Among 14 crystals of space group I4/mmm, one with a mean nearest-neighbour distance of 3.2595 Å ± 0.0600 Å is to be found. PBE calculations in CP2K 2026.2 are made for one candidate at a time.

The table below gives the known mean atomic mass of every candidate.

| candidate | mean atomic mass (u) |
|---|---|
| CaC2 | 21.37 |
| LaRu2Si2 | 79.44 |
| Ru2W | 128.66 |
| Bi4P | 173.38 |
| Fe2NiPt | 91.37 |
| LaScPb | 130.36 |
| NiCu2 | 61.93 |
| Zr2NbO6 | 41.26 |
| TaNiSi2 | 73.95 |
| Nb | 92.91 |
| Co3NiSi8 | 38.35 |
| LaC2 | 54.31 |
| LaScGe | 85.50 |
| Na2HgSe2 | 80.90 |

The candidates were chosen with the help of a trend seen in earlier results for crystals of space group I4/mmm: where the mean atomic mass is higher, the mean nearest-neighbour distance is mostly larger as well. A first calculation for LaRu2Si2 yields 2.5751 Å. Since the value is too low, a higher mean atomic mass is looked for. LaScPb (130.36 u) is chosen and gives 3.2238 Å. This crystal matches the target of 3.2595 Å within the tolerance and is taken as the result of the search.